Exercise: which of 13 crystals of two elements has a shear modulus of 90.3 GPa, within 8.0 GPa? The shear modulus is calculated one candidate at a time with LDA in Quantum ESPRESSO. The table lists the volume per atom of every candidate, taken from earlier calculations.

| candidate | volume per atom (Å³) |
|---|---|
| MgSe (zinc blende) | 25.31 |
| MgAu (CsCl type) | 16.64 |
| BeH2 (rutile) | 5.42 |
| YMg (CsCl type) | 25.43 |
| TaP (rock salt) | 15.45 |
| SiO2 (rutile) | 7.60 |
| Li3Mg (Fm-3m) | 18.90 |
| AlSb (zinc blende) | 28.46 |
| BN (zinc blende) | 5.74 |
| SnTe (rock salt) | 30.31 |
| ZnS (zinc blende) | 18.55 |
| HfH2 (I4/mmm) | 8.30 |
| MnSi (CsCl type) | 10.34 |

Earlier results for crystals of two elements show that those with a larger volume per atom mostly have a lower shear modulus. This guides the choice of the next candidate.

1. We begin with MgAu and obtain 34.8 GPa.
2. This is too low, so a crystal with a smaller volume per atom is tried next: MnSi, whose volume per atom is 10.34 Å³. It gives 128.3 GPa.
3. A straight line through the last two results puts the target at a volume per atom of about 12.90 Å³. Of the remaining candidates, TaP comes nearest (15.45 Å³). It gives 85.0 GPa.

The result meets the target of 90.3 GPa, so this is the crystal that was looked for.